At which biaxial strain in the (001) plane does the density of Sc2Ta2Al3GaSi4 (C2) reach 6.174 g/cm³, within 0.010 g/cm³? This is answered here by calculations with PET-OMat-S in UPET. The data set covers the settings -3, -2, -1 and 0 % and no others.

The first run, at -3 %, gives 6.261 g/cm³. Because stretching a crystal usually lowers its density, a result that is too high tells us which side to search on. The next run uses -1 % and gives 6.079 g/cm³. A linear estimate from the last two results puts the target near -2.0 %. We run the closest available setting, -2 %, and obtain 6.169 g/cm³. Since this lies within the tolerance, the search is finished.